Using UPET 0.3.1 with PET-MAD-S 1.6, the formation energy is calculated for candidates from 9 crystals that contain sulfur, one at a time, until one reaches -0.698 eV/atom within 0.040 eV/atom.

The candidates, with their previously known mean atomic masses, are these:

```
candidate     structure  mean atomic mass (u)
HgPbS2             R-3m                   118
Mg4Te2SeS            Cm                    58
Ga4Te2Se3S           Cm                    80
Ca3SeS2           P-6m2                    44
Na2Bi2Se3S         Imm2                    92
Zn3HgTe2S2         P3m1                    90
Pb10Te3Se3S4       Amm2                   141
MgCd3SeS3          P3m1                    67
GeSnTeS             R3m                    88
```

For crystals that contain sulfur, previous results indicate that the formation energy is mostly higher where the mean atomic mass is higher, and the search makes use of this.

First to be calculated is GeSnTeS, with a formation energy of -0.216 eV/atom. This is too high, so a crystal with a lower mean atomic mass comes next: MgCd3SeS3, whose mean atomic mass is 67 u. It gives -1.008 eV/atom. Linear estimate from the last two results: mean atomic mass about 75 u. Closest remaining candidate: Ga4Te2Se3S, at 80 u. Result: -0.654 eV/atom. No crystal meeting the requirement was identified. The results gathered so far, together with the selection rule, indicate a mean atomic mass in the range 67 u to 80 u. There is no untried candidate in that range. Of the crystals examined, Ga4Te2Se3S came nearest, at -0.654 eV/atom.